We searched 10 crystals that contain cadmium for one with an isotopically pure lattice thermal conductivity at 300 K of 4.1 W/(m K), within 0.4 W/(m K), calculating the isotopically pure lattice thermal conductivity at 300 K of each candidate in turn with PET-OMat-S in UPET 0.3.1.

The following table lists the mean atomic mass, already known for each candidate.

| candidate | structure | mean atomic mass (u) |
|---|---|---|
| CaCdC2O6 | R-3 | 27 |
| CdHgS2 | P3m1 | 94 |
| Cd5Te4Se | R3m | 115 |
| Al4CdAs4S | R3m | 55 |
| CaCd2P2 | P-3m1 | 65 |
| Al4CdAs4Te | R3m | 65 |
| Cd3TeS2 | I-4m2 | 88 |
| Cd2GeSnAs4 | I-4 | 89 |
| MgCdHgSe3 | P3m1 | 96 |
| Al4CdAs4Se | R3m | 60 |

We used a trend seen in earlier results for crystals that contain cadmium: a higher mean atomic mass mostly went with a lower isotopically pure lattice thermal conductivity at 300 K. The first candidate was MgCdHgSe3, whose isotopically pure lattice thermal conductivity at 300 K came out at 2.1 W/(m K). Since the value was too low, the next candidate had a lower mean atomic mass. This was Cd3TeS2, with a mean atomic mass of 88 u, and it gave 4.5 W/(m K). With this result close enough to 4.1 W/(m K), the search among the crystals was complete.